For LiCl (rock salt), we want the biaxial strain in the (110) plane that gives a band gap of 6.11 eV within 0.01 eV. Calculations with PBEsol in VASP 6.6.1 settle this. Keep in mind that runs can be done only at -2, -1, 0, +1 and +2 %.

At 0 %, the first result is 6.37 eV. This is too high, and one run does not tell us which way to go. A second run at −1 % gives 6.40 eV. The last step went the wrong way, so we turn to +1 %, on the other side. It gives 6.24 eV. A straight line through the last two runs reaches the target at about +2.6 %. The nearest available setting is +2 %, which gives 6.11 eV. This result is close enough to 6.11 eV, so we stop here.